To find the strain along [001] under uniaxial stress that brings the volume per atom of Zn3P2O8 (C2/c) to 13.915 Å³ within 0.020 Å³, a series of PBE calculations was run in VASP 6.6.1. Calculations are, however, available only at -2.4, -1.2, 0, +1.2 and +2.4 %, so the answer must be drawn from these settings alone.

We begin at 0 %, which gives 13.754 Å³.
It is known that stretching a crystal usually gives it more volume. As the result obtained so far is too low, the search moves accordingly to +2.4 %, where the value is 13.908 Å³.
This agrees with the target of 13.915 Å³ to within the tolerance, and the search ends after two runs.